## Matching a target formation energy within crystals that contain titanium

The task is to find, among 11 crystals that contain titanium, one with a formation energy of -0.365 eV/atom ± 0.020 eV/atom. The candidates are calculated one after another with PET-OMat-S in UPET 0.3.1. Values of mean nearest-neighbour distance, known from earlier calculations, are as follows for each candidate.

```
candidate     structure  mean nearest-neighbour distance (Å)
Ti4Si3Ge           C2/m                                 2.62
Ti2TaNbAl12        Pmmm                                 2.72
Ti2Ni3PdSi2        Pmm2                                 2.48
TiAlCoNi           P4mm                                 2.53
Ti3Au             Pm-3n                                 2.63
Ti3Si3N8             Pm                                 1.79
TiGa3        Cu3Au type                                 2.83
MgTiSb2S6            R3                                 2.49
TiAlFe2         Heusler                                 2.52
TiB            I4_1/amd                                 2.10
TiV3Cr8           P-4m2                                 2.51
```

The choice is guided by a trend seen in earlier results for crystals that contain titanium: where the mean nearest-neighbour distance is larger, the formation energy is mostly higher.

We start with Ti2Ni3PdSi2, which gives -0.601 eV/atom. The value is too low. Moving to a larger mean nearest-neighbour distance, we calculate Ti2TaNbAl12, whose mean nearest-neighbour distance is 2.72 Å, and obtain -0.381 eV/atom. Since this value is within the tolerance of the target, the crystal is the one sought, found after two runs.